Which of 13 crystals that contain aluminium has a volume per atom of 13.1 Å³, within 0.5 Å³? The volume per atom is calculated for one candidate at a time with MACE-MPA-0 in MACE.

The mean atomic mass is known for all candidates and is given below.

\begin{tabular}{lr}
\hline
candidate & mean atomic mass (u) \\
\hline
Hf2AlGa (Cmmm) & 113.42 \\
AlGa2In9As12 (Cm) & 87.45 \\
Al4Pt (Ccce) & 60.60 \\
HfVAlC (P-6m2) & 67.11 \\
Al2CuPt2Ir (P-4m2) & 116.65 \\
YAlSi2O7 (C2/m) & 25.82 \\
Y2ScAlO6 (Cm) & 34.57 \\
TaAlRu2 (Heusler) & 102.52 \\
SrEuAl6Ru4 (P6/mmm) & 67.15 \\
KLuTaAlO6 (P4mm) & 51.80 \\
Al2In4B2SbAs7 (Amm2) & 73.82 \\
YAl3N4 (Cmmm) & 28.23 \\
Mn2AlCo (F-43m) & 48.95 \\
\hline
\end{tabular}

The choice is guided by earlier results for crystals that contain aluminium. In these, the crystals with a higher mean atomic mass mostly also have a larger volume per atom.

1. Candidate 1 is Al4Pt, with a calculated volume per atom of 18.0 Å³.
2. To lower the result, we choose a lower mean atomic mass. The candidate YAl3N4 (28.23 u) gives 10.1 Å³.
3. Linear estimate: a mean atomic mass of about 40.52 u. Nearest candidate left: Y2ScAlO6, with 34.57 u. Result: 14.2 Å³.

No crystal was found. To see why the search stops, compare two facts. First, the results so far and the search rule require a mean atomic mass between 28.23 u and 34.57 u. Second, none of the candidates not yet tried lies in that range. The result nearest to the range was 14.2 Å³, for Y2ScAlO6.